WMoO6 (P4mm): setting the mean nearest-neighbour distance with the strain along [100] under uniaxial stress

At what strain along [100] under uniaxial stress does the mean nearest-neighbour distance of WMoO6 (P4mm) come to 1.809 Å, within 0.001 Å? Calculations with PET-MAD-S 1.6 in UPET answer this. The available settings are limited to -1.5, 0, +1.5 and +3 %.

At +1.5 %, the first calculation yields 1.805 Å. Our current value is too low, and stretching a crystal usually moves its atoms apart. The search therefore moves to +3 %, which gives 1.809 Å. The result is close enough to the target, so we are done after two runs.